Share of W replaced by La as a control on the density of states near the Fermi level of W (bcc)

For W (bcc), the question is which share of W replaced by La yields a density of states near the Fermi level of 0.474 states/eV per atom within 0.007 states/eV per atom. Calculations with HSE06, carried out in the unnamed code, provide the answer. It should be kept in mind that the calculations were restricted to 0, 3.12, 6.25 and 12.5 %.

At 3.12 %, the initial run returns 0.348 states/eV per atom. This is too low, and a single run does not show which way to go, so a second run is made at 6.25 %. It gives 0.403 states/eV per atom. A linear estimate from the last two results places the target near 10.3 %. We therefore run at 12.5 %, the closest available setting, and obtain 0.475 states/eV per atom. The value falls within the tolerance, and the search stops here, having used three runs.